The share of Ag replaced by Au at which the shear modulus of MgAgSb (half-Heusler) reaches 26.2 GPa, within 0.7 GPa, is determined from PBEsol calculations performed with VASP. Runs could be performed at 0, 25, 50, 75 and 100 % only.

An initial run at 0 % yields 19.6 GPa. The value from the first run at an extreme setting was found to be too low, which left settings on one side only. 50 % was taken next and gave 23.9 GPa. A linear estimate from the last two runs places the target near 77 %, so the closest available setting, 75 %, is used next and yields 24.6 GPa. Since the target has not yet been reached, the setting is moved further in the same direction to 100 %, where 28.2 GPa is obtained. No setting meets the tolerance. The neighbouring settings 75 % and 100 % give results either side of the target of 26.2 GPa, but neither lies close enough. The nearer is 75 %, with 24.6 GPa, and a straight line between the two results reaches 26.2 GPa at about 86 %.